The aim was to identify, among 11 crystals that contain carbon, a crystal whose elastic constant C44 equals 157.7 GPa to within 5.0 GPa. Calculations at the PET-OMat-S level were run with UPET for one candidate at a time. The formation energy of each candidate is known from earlier calculations and is listed below.

| candidate | formation energy (eV/atom) |
|---|---|
| HfCr4C5 (R-3m) | -0.0297 |
| Nb4Cr2C3 (P-3m1) | -0.2881 |
| Hf3Al2W3C4 (P-3m1) | -0.4581 |
| Si4PbC5 (R3m) | 0.2501 |
| V3AlC2 (P6_3/mmc) | -0.5510 |
| ThIn4C4 (I4/m) | 0.7307 |
| Ti3SiC4 (P-43m) | -0.0800 |
| Ti2VCN2 (P-3m1) | -1.2419 |
| Zr2Nb3C2N3 (R3m) | -1.1212 |
| Mn2FeSiC (P4/mmm) | -0.1489 |
| HfSi2C3 (P3m1) | -0.0697 |

The selection is guided by earlier results for crystals that contain carbon, in which a higher formation energy mostly went with a lower elastic constant C44.

The search was started with Mn2FeSiC. Its elastic constant C44 was found to be 68.0 GPa. Since the last result was too low, a candidate with a lower formation energy was taken. For Zr2Nb3C2N3 (-1.1212 eV/atom), 165.9 GPa was obtained. Since the last result was too high, a candidate with a higher formation energy was taken. For V3AlC2 (-0.5510 eV/atom), 162.6 GPa was obtained. The target of 157.7 GPa is thus met within the tolerance, and the search is concluded after three runs.